To find out at which strain along [111] under uniaxial stress the volume per atom of Ti3Sn (Cu3Au type) equals 18.060 Å³ within 0.007 Å³, a series of PET-MAD-S 1.6 runs was made in UPET. Keep in mind that results exist only at -0.5, 0, +0.5 and +1 %.

The search begins at 0 %, with a result of 17.977 Å³. The value so far is too low. Since stretching a crystal usually gives it more volume, the next setting to try is +1 %, which gives 18.065 Å³. That counts as a match for the target, and the search ends here after two runs.